Locating the pressure that gives HfSnO4 (I4_1/a) a chosen density

This brief seeks the pressure that brings the density of HfSnO4 (I4_1/a) to 9.42 g/cm³ within 0.03 g/cm³, using PET-OMAD-S in UPET. Calculations are restricted to 0, 4, 8 and 12 GPa, with no values in between.

The search starts at 0 GPa, which gives 8.91 g/cm³. 8 GPa is chosen next because the value is too low and pressure raises the density. It gives 9.26 g/cm³. Drawing a straight line through the last two results gives about 11.7 GPa, so the next run is at 12 GPa, the nearest setting. It gives 9.43 g/cm³. That meets the target of 9.42 g/cm³ within the tolerance, and the search stops after three runs.

The complete set of runs, listed in the order performed, is as follows.

| pressure (GPa) | density (g/cm³) |
|---|---|
| 0 | 8.91 |
| 8 | 9.26 |
| 12 | 9.43 |